Target: a mean nearest-neighbour distance of 2.8143 Å ± 0.0008 Å for TiAl (P4/mmm). Setting varied: strain along [001] under uniaxial stress. Method: r2SCAN in the unnamed plane-wave code. Runs are available only at -1, -0.5, 0, +0.5 and +1 %.

The first run, at 0 %, gives 2.8119 Å.

Since the result lies below the target and the direction of change is not yet known, a second run follows at +0.5 %: 2.8077 Å.

A straight line through the last two runs reaches the target at about -0.29 %. The nearest available setting, -0.5 %, gives 2.8160 Å.

The available settings do not reach 2.8143 Å within the tolerance. It lies between the results for -0.5 % and 0 %, which are neighbours. -0.5 % is nearest, with 2.8160 Å. By linear interpolation, the target corresponds to about -0.29 %.